Searching among crystals of two elements for a given density

This section searches 10 crystals of two elements for a crystal with a density of 7.78 g/cm³, to within 0.50 g/cm³. Each candidate in turn is calculated in VASP 6.6.1 with revTPSS.

The following table gives the mean atomic mass, known already, for all candidates.

| candidate | structure | mean atomic mass (u) |
|---|---|---|
| ZnO | rock salt | 40.7 |
| CoPt | CsCl type | 127.0 |
| HfOs | CsCl type | 184.4 |
| VGa2 | P6_222 | 63.5 |
| MgGa5 | P-6m2 | 62.2 |
| LaCd | CsCl type | 125.7 |
| InSb | zinc blende | 118.3 |
| IrRu | P4/nmm | 146.6 |
| Rb2Se | antifluorite | 83.3 |
| YbS | rock salt | 102.6 |

Previous results for crystals of two elements indicate that a higher mean atomic mass mostly comes with a higher density. Candidates are chosen with this in mind.

The search starts with HfOs. Its density is 18.33 g/cm³. The result lies above the target. The next candidate therefore has a lower mean atomic mass, namely YbS at 102.6 u, and gives 7.68 g/cm³. That matches the target of 7.78 g/cm³ within the tolerance, so this is the crystal that was looked for.